# Finding the biaxial strain in the (001) plane that gives PtSn2 (fluorite) the Fermi velocity we want

I searched for the biaxial strain in the (001) plane at which the Fermi velocity of PtSn2 (fluorite) is 8.31 ×10⁵ m/s, give or take 0.01 ×10⁵ m/s, using PBE+SOC in FLEUR. Relaxation of the structures was done earlier, with PBEsol. Keep in mind that the calculations can only be done at -2.4, -1.6, -0.8 and 0 %.

The first run, at 0 %, gave 8.41 ×10⁵ m/s. After the first result came back too high at an end of the range, the search could only go one way. -1.6 % was next in line and returned 8.36 ×10⁵ m/s. Since the last step moved toward the target without reaching it, I continued to -2.4 % and got 8.31 ×10⁵ m/s. This lands close enough to the target of 8.31 ×10⁵ m/s, and the search ended after three runs.